This section identifies which of 13 crystals that contain lead reaches an effective electron mass of 0.635 mₑ to within 0.030 mₑ. Each candidate is calculated in turn with PBEsol in VASP 6.6.1. Values of minimum direct gap for all candidates, known from earlier calculations, are collected in the table below.

```
candidate	structure	minimum direct gap (eV)
Cs2SnPbIBr5	Pmmm	0.6
SrTi2PbO6	Fm-3m	1.9
CdPb4Te4S	R3m	0.6
Ge3PbO8	Immm	0.4
Cs2Pb2BrCl5	I4/mmm	1.7
MgPbTeSe	R3m	0.9
CaZrTiPbO6	F-43m	2.5
Cd3Pb3SeS5	P3m1	0.9
Mg3Pb3SeS5	P3m1	1.1
CsPbF3	R3c	3.3
CdPbTeS	P3m1	1.1
Mg2Pb2SeS3	P3m1	1.8
Li2SiPbO4	P3_121	3.1
```

The choice of candidates follows a trend from earlier results for crystals that contain lead: a larger minimum direct gap mostly comes with a larger effective electron mass.

The calculation begins with Mg3Pb3SeS5 and yields 0.358 mₑ. The value is too low. We therefore turn to SrTi2PbO6, whose minimum direct gap is larger at 1.9 eV, and obtain 0.591 mₑ. Since the result falls short of the target, the next candidate has a larger minimum direct gap. This is CaZrTiPbO6 (2.5 eV), which gives 0.631 mₑ. This crystal is therefore the one sought, found after three runs.